This search fixes the strain along [0001] under uniaxial stress for which YCr6Ge6 (P6/mmm) reaches a volume per atom of 13.99 Å³, give or take 0.01 Å³. Calculations: PBEsol, VASP 6.6.1. The setup allows runs at -0.5, 0, +0.5 and +1 % and at no other settings.

At +0.5 % the calculation returns 13.95 Å³. We know that stretching a crystal usually gives it more volume. With the value too low, the next setting is +1 %, and it returns 13.99 Å³. This meets the target of 13.99 Å³, so no further runs are needed.